For Ta8C5 (R-3m), a volume per atom of 13.191 Å³ is wanted, with a tolerance of 0.010 Å³. The strain along [0001] under uniaxial stress is changed from run to run, and the volume per atom is calculated each time with MACE-MPA-0 in MACE. It should be kept in mind that runs are possible at -1.5, 0, +1.5 and +3 % and at no other settings.

At 0 %, the first run gives 12.995 Å³. The result obtained so far is too low. This can be corrected by using the fact that stretching a crystal usually gives it more volume. On that basis +3 % is chosen, giving 13.190 Å³. The target is therefore met within the tolerance, and the search ends here after two runs.